The aim here is to find the biaxial strain in the (0001) plane that gives CdHgTeS (P3m1) a volume per atom of 30.00 Å³, within 0.07 Å³. I ran the calculations with PBEsol in VASP 6.6.1. The available settings are -2, -1, 0, +1 and +2 %. No runs are possible between or beyond these values.

The first run, at 0 %, gave 29.69 Å³. At this point the result was too low. It is known that stretching a crystal usually gives it more volume, and that told me which side to search on. The next setting was +1 %, with a result of 30.04 Å³. Since this lies within the tolerance, no further runs were needed. The search took two runs in total.